Problem: which of 11 crystals of space group P2_1/c that contain oxygen has a bulk modulus of 86.1 GPa, within 6.0 GPa? The bulk modulus is calculated for one candidate at a time with SevenNet-0 in SevenNet.

Here are the candidates together with their volume per atom, taken from earlier calculations.

```
candidate,volume per atom (Å³)
La2ScInO6,14.0
TiTaO4,11.5
HfMoO4,12.5
LuTaO4,12.5
Y2TiNiO6,11.5
Na2CuGe2O6,14.9
HfZn2SiO6,10.0
Sr2HfNbO6,13.7
HfNbO4,12.6
SrLa2SnO6,16.1
NbAlO4,9.6
```

Among crystals of space group P2_1/c that contain oxygen, earlier results show that the bulk modulus is mostly lower where the volume per atom is larger. This rule guides the search. Starting with Sr2HfNbO6, the calculation gives a bulk modulus of 151.4 GPa. To bring the value down, SrLa2SnO6 is calculated (volume per atom 16.1 Å³, larger): 83.0 GPa. Here we have found the crystal in question, and no further run is needed.